## Candidates from sheets that contain selenium with a required energy above the bulk

Among 12 sheets that contain selenium, one with an energy above the bulk of 0.320 J/m² (tolerance 0.010 J/m²) is sought. Candidates are calculated one after the other with rVV10 in the unnamed code. For each candidate, the layer spacing is already known from previous calculations. The values are:

```
candidate       form  layer spacing (Å)
TiSe2       2 layers               6.30
Sc2Ge2Se5   2 layers              16.08
HfIn2Se3    2 layers              10.68
InSe        3 layers               8.46
TaMoSe4     3 layers               6.44
Mn2SbPSe6   2 layers               6.57
Ge3SnSe2S2  2 layers               5.70
Pt4SeS3O4   2 layers               4.53
PtGeSe2S2   2 layers               5.58
GaSe        3 layers               8.00
ZrSeS       2 layers               6.05
Al2Ge2Se5   2 layers              15.99
```

In earlier results for sheets that contain selenium, crystals with a larger layer spacing were mostly found to have a lower energy above the bulk. This is taken into account when selecting the next candidate.

The search begins with Mn2SbPSe6. Its calculated energy above the bulk is 0.432 J/m².

That is above the target, so we choose InSe, whose layer spacing of 8.46 Å is larger. It gives 0.317 J/m².

Since this is within the tolerance of the target, no further crystals need to be examined.